## Pressure as a route to a target lattice parameter a in Ta2Nb3N5 (R-3m)

The aim is to find the pressure at which Ta2Nb3N5 (R-3m) has a lattice parameter a of 3.061 Å, within 0.004 Å. Each run is a PET-MAD-S 1.6 calculation in UPET. Runs can only be done at 0, 5, 10 and 20 GPa.

Starting at 0 GPa, the calculation gives 3.134 Å. The current result is too high, and pressure usually shortens the lattice parameters. The search therefore continues with 5 GPa, which gives 3.112 Å. A straight line through the last two points crosses the target at about 16.6 GPa. Of the available settings, 20 GPa is nearest. It gives 3.061 Å. That lies within the tolerance around the target of 3.061 Å. The search stops here.